We have 13 crystals of space group R3m. We want one whose maximum zone-centre phonon frequency without LO shift is 247.43 cm⁻¹, give or take 20.00 cm⁻¹. Candidates are calculated one by one with MACE-MPA-0 in MACE 0.3.16.

The mean atomic mass of each candidate is known in advance. Here it is.

```
candidate,mean atomic mass (u)
TaNi3CuW,101
B5Sb2AsP2,43
HfSiC2,58
NaScPBr,45
V2MnCoBi2,106
Zn3PbS4,66
Si9C5,22
Hf2Ti2N3,71
HgZnTe2,130
Hg2SbCl,140
Si3CO8,19
HfTiNb2Si4,66
CdPbTeSe,132
```

Among crystals of space group R3m, a higher mean atomic mass mostly goes with a lower maximum zone-centre phonon frequency without LO shift. We use this to choose the next candidate.

1. We begin with Hg2SbCl. It gives 154.96 cm⁻¹.
2. The result is below the target. We move to CdPbTeSe, with a lower mean atomic mass of 132 u. Its result is 118.05 cm⁻¹.
3. CdPbTeSe does not follow the rule of thumb. Its result is further from the target. Other things besides the mean atomic mass matter, so we press on. A lower mean atomic mass should bring the value up. So we try HgZnTe2, at 130 u. The result is 157.26 cm⁻¹.
4. The value falls short. We choose V2MnCoBi2 next, since its mean atomic mass, 106 u, is lower. It gives 234.49 cm⁻¹.

With 234.49 cm⁻¹, V2MnCoBi2 is on target. We needed four runs.